**Biaxial strain in the (001) plane as a handle on the volume per atom of SiSn (Imm2)**

So, for SiSn (Imm2), we're looking for the biaxial strain in the (001) plane where the volume per atom comes out at 27.46 Å³, within 0.05 Å³. Each run is a PBEsol calculation in VASP. Before guessing, remember that the setting can only be -1.2, 0, +1.2 and +2.4 %, because those are the runs we are able to do.

At 0 %, the first calculation comes out at 26.78 Å³. We are too low at this point. The physics helps here: stretching a crystal usually gives it more volume. So we move to +1.2 %, and that gives 27.14 Å³.

Drawing a straight line through these two points, the target falls at roughly +2.3 %. We go to +2.4 %, the closest setting we can use, and get 27.46 Å³. That is within the tolerance, so we stop.